**Search for the share of Cd replaced by Hg that sets the Poisson's ratio of YCd (CsCl type)**

Using PBEsol in VASP 6.6.1, runs at several settings of the share of Cd replaced by Hg are made until the Poisson's ratio of YCd (CsCl type) lies within 0.001 of 0.315. Calculations are available only at 0, 25, 50 and 75 %.

We start at 0 %, which gives 0.301.
With the extreme setting already giving too low a value, only settings in one direction are left to test. Next is 25 %, with a result of 0.315.
This meets the target of 0.315 within the tolerance, and no further runs are needed.